Our aim is a mean nearest-neighbour distance of 2.3909 Å for Ga4AsP3 (Pmm2), within 0.0200 Å. The setting to vary is the share of P replaced by N, and each run is a PBE calculation in Quantum ESPRESSO 7.5. Runs can be done at 0, 33.3, 66.7 and 100 %, but not at any setting in between or beyond.

Our starting point is 66.7 %, which gives 2.1442 Å. The value is below the target, but one run alone cannot tell us which way to move. A second run at 33.3 % gives 2.2007 Å. That moved in the right direction without getting there, so we go on to 0 % and get 2.3935 Å. This result is close enough, so no further runs are needed. Exactly 2.3909 Å would correspond to about 0.4 %, interpolating between the runs.